This entry determines, by calculations with PBEsol in the unnamed plane-wave code, the biaxial strain in the (0001) plane that brings the band gap of SrCa2As2 (P-3m1) to 1.59 eV within 0.02 eV. The available runs are limited to the settings -2.4, -1.2, 0, +1.2 and +2.4 %.

At 0 %, the starting point, the result is 1.44 eV. The value falls short of the target. As one run does not reveal the direction, -2.4 % is tried next, giving 1.59 eV. This falls within the tolerance of the target, so the search ends.